At what strain along [11-20] under uniaxial stress does Sc2VN3 (P-3m1) reach a volume per atom of 9.983 Å³, within 0.010 Å³? I addressed this with a series of LDA calculations in VASP. Calculations can be carried out only at the following settings: 0, +1.2, +2.4 and +3.6 %.

The initial calculation at 0 % resulted in 9.844 Å³.
It is known that stretching a crystal usually gives it more volume. As my value so far was too low, I moved to +2.4 %, where the calculation gave 9.979 Å³.
This is close enough to 9.983 Å³ to fall within the tolerance, so no further runs were needed.